A series of LDA calculations with GPAW 26.7.0 was used to identify the pressure at which the density of AlPt (P2_13) comes to 13.190 g/cm³, within 0.020 g/cm³. Calculations are available only at the following settings: 0, 2.5, 5 and 7.5 GPa.

We began at 5 GPa, which yields 13.325 g/cm³. Because pressure raises the density, a value that is too high indicates on which side the target lies. The next run was therefore made at 0 GPa and yielded 13.030 g/cm³. A linear estimate from the last two results places the target near 2.7 GPa. At the closest available setting, 2.5 GPa, we obtain 13.180 g/cm³. This lies within the tolerance of the target value, and the search therefore stops here.